Aim: among 15 crystals that contain magnesium, find one with a volume per atom of 26.31 Å³, within 0.90 Å³. Candidates are calculated one by one with PBE+D3 in SIESTA 5.4.2.

The mean atomic mass of each candidate is already known:

| candidate | mean atomic mass (u) |
|---|---|
| Mg3CdI2N2 (Cmm2) | 58.39 |
| MgZnO2 (P3m1) | 30.42 |
| MgZn2CdO4 (Cm) | 41.43 |
| MgZnSiGeO6 (R3) | 28.64 |
| BaMg2Sb2 (P-3m1) | 85.89 |
| MgZnO2 (P4/mmm) | 30.42 |
| MgZnTe2 (P3m1) | 86.22 |
| MgF2 (rutile) | 20.77 |
| MgZn3Se4 (Cm) | 67.04 |
| Mg3HgTeS3 (Cm) | 62.16 |
| MgZn2CdO4 (I4/mmm) | 41.43 |
| MgZn3Se2S2 (P3m1) | 55.31 |
| MgHgS2 (P-4m2) | 72.25 |
| MgTe (rock salt) | 75.95 |
| MgZnGe2O6 (R3) | 33.09 |

Among crystals that contain magnesium, those whose mean atomic mass is higher have mostly shown a larger volume per atom in earlier results. The search uses this as a guide.

MgZn2CdO4 (Cm) comes first. Its volume per atom is 13.28 Å³. The result is too low. Next comes MgHgS2, whose mean atomic mass is higher (72.25 u). It gives 24.29 Å³. A straight line through the two latest results reaches the target at a mean atomic mass of about 77.90 u. Next is MgTe, the closest left at 75.95 u, giving 26.33 Å³. This crystal is the one the search was looking for.